The task is to locate the biaxial strain in the (111) plane for which the minimum direct gap of CdTe (zinc blende) equals 0.580 eV, with a tolerance of 0.010 eV. All runs use PBEsol in GPAW. Runs can be carried out at 0, +1, +2 and +3 %, and at no other settings.

The first run, at 0 %, gives 0.674 eV. Because the opening run at the extreme end of the range already produced a value above the target, the search could move in one direction only. At +2 % the result was 0.507 eV. A straight line through the last two runs reaches the target at about +1.1 %. The nearest available setting is +1 %, which gives 0.582 eV. In total three runs were needed, as this result falls within the tolerance.